Screening crystals that contain tin by density

A density of 3.261 g/cm³ is wanted, within 0.100 g/cm³. The candidates are 10 crystals that contain tin. Each is calculated in turn, with PBE in VASP 6.6.1. The mean atomic mass is already known for each candidate. It is listed below.

<table>
<tr><th>candidate</th><th>mean atomic mass (u)</th></tr>
<tr><td>Sn5C (P3m1)</td><td>100.93</td></tr>
<tr><td>SnPb2S3 (P1)</td><td>104.88</td></tr>
<tr><td>SnH3 (R-3c)</td><td>30.43</td></tr>
<tr><td>Ge3Sn2 (P4/mmm)</td><td>91.06</td></tr>
<tr><td>Na2Zn2Sn (I4/mmm)</td><td>59.09</td></tr>
<tr><td>IrSn2 (fluorite)</td><td>143.21</td></tr>
<tr><td>GeSn2O3 (Pmmn)</td><td>59.67</td></tr>
<tr><td>Mg3Sn2N2 (P4mm)</td><td>48.34</td></tr>
<tr><td>Si2Sn3 (P6/mmm)</td><td>82.46</td></tr>
<tr><td>SnTe2 (fluorite)</td><td>124.64</td></tr>
</table>

It has been found for crystals that contain tin that, where the mean atomic mass is higher, the density is mostly higher as well. This guides the search. A first calculation is made for Ge3Sn2. It gives 6.041 g/cm³. This is too high. So a crystal with a lower mean atomic mass is taken next: SnH3, with 30.43 u. It gives 3.252 g/cm³. The target of 3.261 g/cm³ is met by this crystal. The search stops here.